Problem: at which pressure does the mean nearest-neighbour distance of ScAlO3 (R3c) reach 1.908 Å, within 0.002 Å? We answer this with PET-OMAD-S calculations in UPET 0.3.1. Calculations are available only at the following settings: 0, 2.5, 5 and 7.5 GPa.

To start, we try 0 GPa, which gives 1.913 Å.

The value so far is too high. Because pressure usually brings the atoms closer together, the next setting should lie on the side this indicates, so we try 2.5 GPa. It gives 1.905 Å. Both neighbours, 0 GPa and 2.5 GPa, miss the target of 1.908 Å, although it lies between their results. The nearer is 2.5 GPa, with 1.905 Å. By linear interpolation, the target would be met at about 1.6 GPa.